## Pressure as a control on the band gap of TaNbO5 (I4mm)

Goal: a band gap of 1.32 eV for TaNbO5 (I4mm), within 0.01 eV, by choice of pressure. The runs are done with PBE in VASP. The choice of settings is limited to 0, 2, 4, 6 and 8 GPa.

Starting at 8 GPa gives 1.48 eV. The first result, taken at an end of the range, was too high. This leaves only one direction open. Running with 4 GPa gives 1.40 eV. A straight line through the last two points hits the target at about 0.0 GPa. At 0 GPa, the closest available, we obtain 1.32 eV. The deviation from the target of 1.32 eV is within the tolerance, so no further runs are needed.